For ZrTi2Pb3O9 (Cmmm), the density is to be brought to 8.39 g/cm³ within 0.02 g/cm³ by choosing the pressure. Runs use r2SCAN+rVV10 in the unnamed code. Runs are possible only at 0, 2, 4, 6 and 8 GPa.

A first run is made at 0 GPa. It gives 8.20 g/cm³.

2 GPa is tried next because the value so far is too low and pressure raises the density. The result is 8.29 g/cm³.

On a linear estimate the target lies at about 4.2 GPa. The nearest setting that can be used is 4 GPa. It gives 8.38 g/cm³.

This lies close enough to the target of 8.39 g/cm³, and the search stops after three runs.